Target for HfSnO4 (I4_1/a): a volume per atom of 10.822 Å³, within 0.030 Å³. I change the pressure and calculate each setting with r2SCAN in VASP. Runs are possible at 0, 4, 8 and 12 GPa and at no other setting.

Starting at 0 GPa, I get 11.246 Å³. So far the result is too high. I know that pressure lowers the volume per atom, so the next setting to try was 8 GPa. It gave 10.840 Å³. This is within tolerance, so the search ends after two runs.